Calculations with r2SCAN in VASP were used to find the biaxial strain in its plane that brought the band gap of GeTe (single layer) to 0.91 eV, within 0.04 eV. The runs were limited to -1, 0, +1 and +2 %. No other settings were possible.

Run 1 was made at -1 % and gave 0.84 eV. The first run had used a setting at one end of the range, and its result was too low. Only settings on one side were left, so +1 % came next. It gave 1.09 eV. The last two results, joined by a straight line, put the target near -0.4 %. The next run was at 0 %, the closest available, and gave 1.03 eV. Neither -1 % nor 0 % gave a result within the tolerance, although the target of 0.91 eV fell between them and no setting lay between the two. The nearest result was 0.84 eV, from -1 %. Interpolating linearly between them gave an estimate of about -0.6 %.